The question was which of 14 crystals with the zinc-blende structure had a band gap of 5.15 eV, within 0.20 eV. We calculated the band gap one candidate at a time, with G0W0@LDA in ABINIT 10.8.3. A prior relaxation with r2SCAN supplied the crystal structures. Each candidate came with a known mean atomic mass, shown below.

| candidate | mean atomic mass (u) |
|---|---|
| ZnO | 40.69 |
| GaP | 50.35 |
| ZnSe | 72.18 |
| ZnTe | 96.49 |
| InP | 72.90 |
| TiC | 29.94 |
| AlP | 28.98 |
| MgO | 20.15 |
| BAs | 42.87 |
| GeC | 42.32 |
| MgS | 28.18 |
| SiSn | 73.40 |
| SiGe | 50.36 |
| CdS | 72.23 |

For crystals with the zinc-blende structure, earlier data linked mean atomic mass and band gap. A higher mean atomic mass mostly came with a smaller band gap. That guided which candidate we tried.

1. We started with TiC. It gave 0.79 eV.
2. Too low. The next candidate needed a lower mean atomic mass. MgO had 20.15 u and gave 6.20 eV.
3. A linear estimate placed the target at a mean atomic mass of about 22.05 u. Among the remaining crystals, MgS was closest at 28.18 u. It came out at 5.05 eV.

That was within the tolerance, so this crystal was the one sought. No more crystals were tried.